The question considered here is the pressure at which LiZr2BiSe6 (Pmm2) attains a lattice parameter b of 10.250 Å, with a tolerance of 0.007 Å. Calculations with PBEsol, carried out in GPAW 26.7.0, are used to answer it. Calculations are available only at 0, 0.5, 1, 1.5 and 2 GPa.

The search begins at 0 GPa, where the result is 10.345 Å.

So far the result is too high. It is known that pressure usually shortens the lattice parameters. The search therefore moves to 1 GPa, and the result there is 10.281 Å.

On a linear estimate from the last two points, the target would be met at about 1.48 GPa. A run at 1.5 GPa, the nearest setting available, gives 10.248 Å.

This is within the tolerance of the target, and the search ends here.

The runs described above are listed below in the order in which they were carried out.

| pressure (GPa) | b (Å) |
|---|---|
| 0 | 10.345 |
| 1 | 10.281 |
| 1.5 | 10.248 |